For TiSnPb2O6 (P4/mmm), we look for the pressure at which the mean nearest-neighbour distance equals 2.1275 Å within a tolerance of 0.0020 Å. The answer is found by running PBEsol calculations in GPAW at several settings. Because runs are possible only at 0, 3, 6 and 9 GPa, any setting outside this list lies beyond what the data set can address.

The first run, at 0 GPa, gives 2.1316 Å.

The result up to here was too high. Given that pressure usually brings the atoms closer together, the appropriate next setting was 3 GPa, and it gave 2.1209 Å.

Between the neighbouring settings 0 GPa and 3 GPa the result passes the target of 2.1275 Å, but neither of them lands within the tolerance, and no setting satisfies the search. The nearest result belongs to 0 GPa, with 2.1316 Å. Interpolating linearly between the two gives an estimate of about 1.1 GPa.